At which biaxial strain in the (001) plane does the density of ZnO (P4/mmm) come to 5.01 g/cm³, within 0.02 g/cm³? We settle this by calculations with rev-vdW-DF2 in VASP 6.6.1. Calculations are available only at the following settings: -3, -2, -1 and 0 %.

We begin at -2 % and obtain 4.90 g/cm³. With the result too low, we can rely on a simple physical fact: stretching a crystal usually lowers its density. The setting that this suggests next is -3 %, and it gives 5.01 g/cm³. With that, the target is met within the tolerance, and the search ends.